We search 10 crystals that contain carbon for one with a Grüneisen parameter of 1.286 within 0.040, calculating the Grüneisen parameter with PBEsol in VASP for one candidate at a time.

The table below lists the formation energy of each candidate from earlier calculations.

```
candidate        formation energy (eV/atom)
ZrTaC2 (R-3m)                        -0.853
MoC (WC type)                        -0.225
ScB2C2 (P4/mbm)                      -0.424
TiNbC (R3m)                          -0.605
ZrTi2C3 (Immm)                       -0.853
SiSnC2 (P-4m2)                        0.338
Si3C (P3m1)                           0.275
HfNb3C4 (Pm-3m)                      -0.746
HfTaCN (P4/mmm)                      -1.277
TaNbC2 (P4/mmm)                      -0.660
```

Among crystals that contain carbon, a higher formation energy mostly goes with a smaller Grüneisen parameter in earlier results. We use this trend to choose the next candidate.

We start with HfNb3C4, whose Grüneisen parameter comes out at 1.818. Being above the target, this points to a crystal with a higher formation energy, and MoC, at -0.225 eV/atom, yields 1.472. Since the result is too high, the next candidate has a higher formation energy. For Si3C (0.275 eV/atom), we obtain -0.135. Search terminated without result. From the results so far and the search rule, the sought crystal should have a formation energy between -0.225 eV/atom and 0.275 eV/atom. None of the untried candidates falls in this interval. Closest value obtained: 1.472, for MoC.